The question is which of 13 crystals of space group P-43m has a maximum zone-centre phonon frequency without LO shift of 506.9 cm⁻¹, within 20.0 cm⁻¹. The maximum zone-centre phonon frequency without LO shift is calculated with PBEsol in the unnamed plane-wave code, one candidate after the other. The table lists the bulk modulus of each candidate from earlier calculations.

```
candidate  bulk modulus (GPa)
Al4SbAs3                   66
Ga4PN3                    147
BeCu3Te4                   64
Mg3ZnSe4                   51
TaCu3S4                    45
Au4SO                     101
In7Au4Sb                   71
In7Au4Sn                   71
In4Sb3As                   45
In4PN3                    110
Ge3C5                     221
Ga4Sb3P                    57
Zn3BeS4                    83
```

In earlier results for crystals of space group P-43m, the bulk modulus and the maximum zone-centre phonon frequency without LO shift mostly rise together. A higher bulk modulus points to a higher maximum zone-centre phonon frequency without LO shift. This guides the search. The search begins with TaCu3S4, which gives 414.9 cm⁻¹. This falls short. The next candidate, In7Au4Sb, has a higher bulk modulus of 71 GPa. Its result is 146.8 cm⁻¹. The result for In7Au4Sb does not follow the rule of thumb. So bulk modulus does not explain everything. The search continues. Being too low, the value called for a crystal with a higher bulk modulus. Ga4PN3, at 147 GPa, was chosen and gave 553.2 cm⁻¹. Too high. We pick a candidate with a lower bulk modulus, In4PN3 (110 GPa). The result is 488.3 cm⁻¹. This is the one that was looked for. The search stops after four runs.